Search for the strain along [100] under uniaxial stress that gives Pb6Te2SeS3 (C2/m) a target volume per atom

The question is at which strain along [100] under uniaxial stress the volume per atom of Pb6Te2SeS3 (C2/m) reaches 28.745 Å³, within 0.010 Å³. Calculations with PET-OMAD-S in UPET 0.3.1 answer it. Calculations can be performed at -1.6, -0.8, 0, +0.8 and +1.6 % and at no other setting.

The first setting is 0 %. It yields 28.640 Å³. The current value is too low. It is known that stretching a crystal usually gives it more volume. The next setting is chosen on that basis. The run uses +1.6 %. It gives 28.739 Å³. The tolerance is met. The search concludes with two runs in total.